The question addressed here is which of 10 crystals of space group Imm2 reaches an effective electron mass of 0.37 mₑ, allowing a deviation of 0.01 mₑ. Candidates were calculated singly with PBEsol in SIESTA 5.4.2. The geometries were taken from an earlier relaxation performed with r2SCAN. The minimum direct gap of each candidate is known from earlier calculations and is listed in the table below.

| candidate | minimum direct gap (eV) |
|---|---|
| ZnSiO3 | 2.651 |
| MgZn4O5 | 1.155 |
| ZnCd2S3 | 1.358 |
| MgSiO3 | 4.551 |
| Hf3Si3N8 | 2.017 |
| Zr2Pb4Sb2O13 | 2.013 |
| Ga5As3P2 | 1.019 |
| Mg2Zn3O5 | 1.506 |
| B5Sb3As2 | 0.827 |
| Zn5TeSeS3 | 1.291 |

Earlier results for crystals of space group Imm2 show that those with a larger minimum direct gap mostly have a larger effective electron mass. This tendency guides the choice of the next candidate.

The value obtained for MgZn4O5, the starting candidate, is 0.19 mₑ. The value lies below the target. ZnSiO3, whose minimum direct gap is larger at 2.651 eV, is therefore calculated next and gives 0.33 mₑ. To raise the result, a candidate with a larger minimum direct gap is needed. MgSiO3, at 4.551 eV, gives 0.37 mₑ. Since the value is within the tolerance, this crystal is identified as the one sought, and no further candidates need to be examined.